We look for the shear strain between [0001] and [11-20] that gives CdSe (wurtzite) a band gap of 0.99 eV, within 0.01 eV, using r2SCAN calculations in the unnamed code. The available runs cover 0, +2.25, +4.5 and +6.75 % and nothing in between.

We start at 0 % and obtain 1.10 eV. The search began at one boundary of the settings, where the value proved too high. Moving to the only side left, it tries +2.25 % and finds 1.08 eV.

Since the last step helped but fell short, the next run is at +6.75 %, further in the same direction. It returns 0.99 eV. With 0.99 eV at +6.75 %, the target is reached, after three runs.